Matching a target mean nearest-neighbour distance within crystals of space group P312

Which of these 11 crystals of space group P312 has a mean nearest-neighbour distance of 1.9101 Å, within 0.0200 Å? I calculate the mean nearest-neighbour distance one candidate at a time, with MACE-MPA-0 in MACE. The table gives the known mean atomic mass of every candidate.

| candidate | mean atomic mass (u) |
|---|---|
| CaBiAsO6 | 46.7 |
| TaAl10W | 52.9 |
| Ti3O | 39.9 |
| Zr6CO | 71.9 |
| BaNbAsO6 | 44.6 |
| SrBiSbO6 | 57.2 |
| Zr4Al2CO | 55.9 |
| LuTiSeO6 | 44.2 |
| ScGaCu2O4 | 38.2 |
| CaTiMoO6 | 31.1 |
| InAg5BiO6 | 73.8 |

For crystals of space group P312, I know from earlier results that the mean nearest-neighbour distance is mostly larger when the mean atomic mass is higher. I pick candidates accordingly.

CaBiAsO6 comes first. It gives 1.9682 Å. The result is above the target, so the next pick has a lower mean atomic mass. That is BaNbAsO6, with 44.6 u, and it gives 1.9869 Å. Against expectation, BaNbAsO6 ends up further from the target. Other things besides the mean atomic mass matter. I carry on. Since the value exceeds the target, ScGaCu2O4 is chosen next for its lower mean atomic mass of 38.2 u. Result: 1.9116 Å. This crystal fits, which ends the search.